The transverse strain of TiMoSeS (P3m1) as a function of strain along [11-20] under uniaxial stress: search for the target value

At which strain along [11-20] under uniaxial stress does the transverse strain of TiMoSeS (P3m1) come to -0.189 %, within 0.040 %? This is answered by PET-OMAD-S calculations carried out in UPET 0.3.1. Results can be obtained at -1.5, -0.75, +0.75 and +1.5 % and at no intermediate or additional settings.

Starting at -0.75 %, the result is 0.192 %.

It is known that a crystal that is stretched in one direction usually shrinks across it. With the current value too high, +1.5 % was therefore chosen next, and -0.400 % was obtained.

From a straight line through the last two results, the target is expected at about +0.70 %. The run at +0.75 %, the nearest possible, gives -0.201 %.

Since the target is reached within the tolerance, the search is complete.

All runs described above are listed below in the order in which they were made.

| strain (%) | transverse strain (%) |
|---|---|
| -0.75 | 0.192 |
| 1.5 | -0.400 |
| 0.75 | -0.201 |